### Screening crystals that contain aluminium by elastic constant C44

We are looking for a crystal among 15 crystals that contain aluminium whose elastic constant C44 is 94.6 GPa, give or take 4.0 GPa. Each candidate is calculated separately with PBEsol in the unnamed code. The table below lists the formation energy of each candidate, taken from earlier calculations.

| candidate | structure | formation energy (eV/atom) |
|---|---|---|
| Al4Ni3Rh | P4/mmm | −0.7559 |
| AlCuPt2 | I-4m2 | −0.5457 |
| TiAlPt2 | P4/mmm | −0.9782 |
| Al3Sb | I4/mmm | 0.1703 |
| Al5GaAs3P3 | P3m1 | −0.4725 |
| TiAl2W | P4/mmm | −0.1477 |
| Al2HgTe4 | P-42m | −0.3313 |
| NbAlMo2 | P4/mmm | −0.0518 |
| Nb3Al5 | P4/mmm | −0.3195 |
| Al2In4As5P | P3m1 | −0.2549 |
| AlIr | CsCl type | −0.9263 |
| AlGa3Cd4As4S4 | R3m | −0.4997 |
| AlIn3Sb3As | R3m | −0.1045 |
| TiAl2Rh | P4/mmm | −0.6373 |
| Al2NiCu | Heusler | −0.4560 |

Earlier results for crystals that contain aluminium show that those with a higher formation energy mostly have a lower elastic constant C44. We use this to guide the choice. For Al4Ni3Rh, the first crystal we try, the result is 122.9 GPa. The value is above the target, so we go to a higher formation energy. AlCuPt2, with −0.5457 eV/atom, gives 41.1 GPa. Fitting a straight line to the last two results gives a formation energy of about −0.6832 eV/atom. The best match left is TiAl2Rh (−0.6373 eV/atom), which comes out at 111.3 GPa. After three runs, the search ends without a match. Going by the results so far and the rule we used to choose candidates, the crystal we want should have a formation energy between −0.6373 eV/atom and −0.5457 eV/atom, but none of the untried candidates falls in that range. The closest result was the one for TiAl2Rh, at 111.3 GPa.